The biaxial strain in the (0001) plane at which Li2Fe3TeO8 (P6_3mc) reaches a given maximum atomic spin moment

To find the biaxial strain in the (0001) plane at which Li2Fe3TeO8 (P6_3mc) has a maximum atomic spin moment of 3.893 μB (within 0.007 μB), calculations were run with PBE using VASP. The settings covered by the runs are 0, +1.5, +3 and +4.5 %. No other settings can be checked with this data.

Starting at 0 %, the calculation gives 3.746 μB.

The first run used a setting at one end of the available range, and its value came out too low. Only settings on one side of it remain, so the next run uses +3 %. It gives 3.894 μB.

The result is within the tolerance, so the search stops here.

By interpolation between the runs, the setting that gives exactly 3.893 μB is about +2.98 %.